The strain normal to the plane of SiGe5N8 (Pm) versus the biaxial strain in the (001) plane, and where it meets the target

Using PBEsol in GPAW 26.7.0, I searched for the biaxial strain in the (001) plane at which SiGe5N8 (Pm) has a strain normal to the plane of -2.07 %, within 0.20 %. Runs were only possible at -2.4, -1.2, +1.2 and +2.4 %, so the answer is limited to those points.

First try: -2.4 %, which gives 2.04 %. The value so far is too high. Since a crystal that is stretched in a plane usually gets thinner across it, the next setting to try is +1.2 %, which gave -1.00 %. From a linear estimate through the last two runs, the target should be near +2.5 %. The closest available setting, +2.4 %, gives -2.03 %. That is within tolerance of the target, so the search stops here.

Below is each run mentioned above, listed in the order it was made.

\begin{tabular}{lr}
\hline
strain (\%) & normal strain (\%) \\
\hline
-2.4 & 2.04 \\
1.2 & -1.00 \\
2.4 & -2.03 \\
\hline
\end{tabular}